# Finding a given minimum direct gap among crystals that contain sulfur

Which of 9 crystals that contain sulfur has a minimum direct gap of 2.105 eV, within 0.080 eV? The minimum direct gap is calculated with r2SCAN in the unnamed code, one candidate at a time. All structures come from an earlier relaxation with PBEsol. The table lists the mean atomic mass of each candidate, which is already known:

| candidate | structure | mean atomic mass (u) |
|---|---|---|
| Pb4TeSe2S | P4mm | 143.3 |
| CsAg3S2 | C2/m | 86.8 |
| GeSnSeS | R3m | 75.6 |
| ZnHgSeS | R3m | 94.3 |
| Cs2Pt3Se2S2 | Fmm2 | 119.2 |
| Li12Au4SO11 | Amm2 | 38.5 |
| Mg5Se2S3 | Cm | 37.6 |
| Cs4P2S5 | Cm | 68.5 |
| ZnGa2S4 | I-42m | 47.6 |

We rely on a trend seen in crystals that contain sulfur. There, the minimum direct gap is mostly smaller when the mean atomic mass is higher. The trend applies only to crystals that contain sulfur. The first candidate is Pb4TeSe2S. Its minimum direct gap comes out at 0.536 eV. This is too low. The next candidate should have a lower mean atomic mass. CsAg3S2, at 86.8 u, gives 0.812 eV. The result is below the target, so we pick a crystal with a lower mean atomic mass. This is Li12Au4SO11, with 38.5 u. It yields 1.977 eV. The value falls short. A lower mean atomic mass should help, so Mg5Se2S3 (37.6 u) is next. It gives 3.572 eV. The search ends without a match. The results so far and the search rule place the wanted mean atomic mass between 37.6 u and 38.5 u. None of the untried candidates falls in that range. The closest result was 1.977 eV, for Li12Au4SO11.